### Crystals of space group I4cm: screening for a given formation energy

Goal: find which of 12 crystals of space group I4cm comes to a formation energy of −1.26 eV/atom, within 0.04 eV/atom. I ran PBE+U in VASP, one candidate after another. The table below gives the volume per atom of each candidate, taken from earlier calculations.

<table>
<tr><th>candidate</th><th>volume per atom (Å³)</th></tr>
<tr><td>Co3P2O9</td><td>13.2</td></tr>
<tr><td>VNi2P2O9</td><td>12.9</td></tr>
<tr><td>MnZn2As2O9</td><td>14.9</td></tr>
<tr><td>MnZn2P2O9</td><td>13.5</td></tr>
<tr><td>FeCo2As2O9</td><td>14.8</td></tr>
<tr><td>MnHg2As2O9</td><td>16.3</td></tr>
<tr><td>VZn2As2O9</td><td>14.8</td></tr>
<tr><td>Mg2VAs2O9</td><td>14.8</td></tr>
<tr><td>VZn2P2O9</td><td>13.5</td></tr>
<tr><td>Mn2FeAs2O9</td><td>15.7</td></tr>
<tr><td>Mg2VP2O9</td><td>13.3</td></tr>
<tr><td>Mg2MnAs2O9</td><td>14.6</td></tr>
</table>

Among crystals of space group I4cm, a larger volume per atom has mostly gone with a higher formation energy in earlier results, so I let that guide which candidate to try. I started with MnZn2P2O9, which gives −2.19 eV/atom. To bring the value up I chose Mn2FeAs2O9, with a larger volume per atom (15.7 Å³). It gives −1.68 eV/atom. Too low. I moved to MnHg2As2O9, whose volume per atom is larger at 16.3 Å³, and got −1.25 eV/atom. This crystal is the match, and the search is finished after three runs.